Target: a density of states near the Fermi level of 0.30 states/eV per atom, within 0.02 states/eV per atom. Candidates: 13 crystals of three elements. Each is calculated in turn with LDA in ABINIT. The crystal structures had been relaxed with rev-vdW-DF2 before these calculations.

For each candidate, the mean atomic mass is already known. It is given below.

| candidate | structure | mean atomic mass (u) |
|---|---|---|
| GaCuO2 | Cmc2_1 | 41.3 |
| BSbN2 | P-6m2 | 40.1 |
| TaCrS4 | P-6m2 | 60.2 |
| InBN2 | P-6m2 | 38.4 |
| InAuSi | I4mm | 113.3 |
| BSbN2 | R3m | 40.1 |
| CdSnTe2 | P4mm | 121.6 |
| TaSiC2 | Pmm2 | 58.3 |
| B2SbN3 | Fmm2 | 30.9 |
| InCuSi | I4mm | 68.8 |
| GeSn2C | P-6m2 | 80.5 |
| TiReS4 | P-6m2 | 60.4 |
| SiPbC2 | Pmm2 | 64.8 |

Earlier results for crystals of three elements show a trend. Those with a higher mean atomic mass mostly have a higher density of states near the Fermi level. This guides the choice of candidates. The first candidate is InBN2. Its density of states near the Fermi level comes out as 0.11 states/eV per atom. The last result is too low. A crystal with a higher mean atomic mass is next. This is SiPbC2, with a mean atomic mass of 64.8 u. It gives 0.31 states/eV per atom. This is the crystal looked for. The search concludes.